# Which of the crystals of space group I4mm has the density of states at the Fermi level I want?

Here the task is to find, among 11 crystals of space group I4mm, a crystal whose density of states at the Fermi level is 0.39 states/eV per atom, with a tolerance of 0.03 states/eV per atom. Each candidate is calculated separately with PBE, running VASP. The table below lists the volume per atom of every candidate, taken from earlier calculations.

| candidate | volume per atom (Å³) |
|---|---|
| Zn2FeRu3Si2 | 13.0 |
| CoNiMo | 12.4 |
| FeCoNi | 11.2 |
| VWO5 | 16.9 |
| SrCaRuO4 | 13.3 |
| WSnS5 | 33.9 |
| WMoO5 | 18.0 |
| Zn2FeRu3Pb2 | 16.3 |
| BaCaRuO4 | 14.2 |
| CoNiRu | 11.9 |
| Zn2FeRu3Ge2 | 13.7 |

I rely on a pattern seen earlier for crystals of space group I4mm: those with a larger volume per atom mostly show a lower density of states at the Fermi level.

My first choice is Zn2FeRu3Si2, with a result of 0.82 states/eV per atom. The result is too high. The next candidate should have a larger volume per atom, so I take WMoO5, with 18.0 Å³, and obtain 0.41 states/eV per atom. WMoO5 meets the target of 0.39 states/eV per atom with 0.41 states/eV per atom, after two runs.